Our aim was to tune the strain along [010] under uniaxial stress until the volume per atom of Al5CoNi2Pt2 (C2/m) came within 0.004 Å³ of 13.106 Å³. All runs were done in UPET with PET-OMat-S. The runs were limited to -1.6, -0.8, 0, +0.8 and +1.6 %, so no other settings were available to us.

The run at −0.8 % comes out at 13.119 Å³.
Our current value is too high. From physics we expect that stretching a crystal usually gives it more volume. Following that, we chose −1.6 %, and it gave 13.097 Å³.
Neither −1.6 % nor −0.8 % gets within the tolerance of the target, even though 13.106 Å³ lies between their results and no setting lies between them. The best we have is −1.6 % at 13.097 Å³. Interpolating linearly gives an estimate of about −1.27 %.